Setting the volume per atom of W2Mo (CdI2 type) through control of biaxial strain in the (0001) plane

Calculations with PET-MAD-S 1.6 in UPET serve to establish the biaxial strain in the (0001) plane at which W2Mo (CdI2 type) attains a volume per atom of 15.766 Å³, within 0.050 Å³. The available runs are restricted to the settings -1.5, 0, +1.5 and +3 %.

The search starts at 0 %, where the result is 15.864 Å³. It is known that stretching a crystal usually gives it more volume. With the present value too high, the appropriate next setting is −1.5 %, and it gives 15.597 Å³. Neither −1.5 % nor 0 %, which are neighbours among the available settings, gives a result within the tolerance, although the target of 15.766 Å³ lies between them. The nearest is 0 % with 15.864 Å³. Interpolating linearly, the target would be reached at about −0.6 %.